# The share of Se replaced by S that gives BiSb3Te3Se3 (Cm) a chosen volume per atom

At what share of Se replaced by S does the volume per atom of BiSb3Te3Se3 (Cm) come to 28.106 Å³, within a tolerance of 0.200 Å³? Calculations with LDA in CP2K are used to find out. Calculations for this entry are available only at 0, 16.7, 66.7, 83.3 and 100 %.

A first calculation at 16.7 % returns 28.605 Å³.
Since the result is too high and one run cannot indicate the direction, 66.7 % is tried next, with the result 27.831 Å³.
No available setting reaches the target of 28.106 Å³ within the tolerance. It falls between the results of the neighbours 16.7 % and 66.7 %, of which 66.7 %, with 27.831 Å³, is the closer. Joining the two results with a straight line puts the target at approximately 49 %.